To find the biaxial strain in the (10-10) plane at which Pb2SeS (R-3m) had a mean nearest-neighbour distance of 3.0491 Å, within 0.0004 Å, a series of PBE calculations was run in CP2K. Runs could be performed only at -1.2, 0, +1.2 and +2.4 %.

Starting at 0 %, the first result was 3.0478 Å. The result up to this point had been too low. As stretching a crystal usually moves its atoms apart, +2.4 % lay on the side that should correct this, and it gave 3.0519 Å.

A straight line through the last two runs reached the target at about +0.8 %. The nearest available setting was +1.2 %, which gave 3.0498 Å. For 0 % and +1.2 %, two neighbouring settings, the results enclosed the target of 3.0491 Å without either coming within the tolerance. I therefore recorded +1.2 % as the closest, with 3.0498 Å. Along a straight line between the two results, the target was reached at about +0.8 %.